**Which pressure brings YAlInN3 (Imm2) to the target mean nearest-neighbour distance?**

This part looks for the pressure that gives YAlInN3 (Imm2) a mean nearest-neighbour distance of 2.162 Å, within 0.002 Å. All runs use PBEsol in GPAW. The workflow supports runs at 0, 4, 8 and 16 GPa and at no other settings.

At 8 GPa, the first run gives 2.151 Å. The value so far is too low. Since pressure usually brings the atoms closer together, the next setting to try is 0 GPa, which gave 2.175 Å.

Drawing a straight line through the last two results puts the target at about 4.3 GPa. We run at 4 GPa, the closest setting available, and get 2.162 Å. That is within the tolerance, so the search stops here.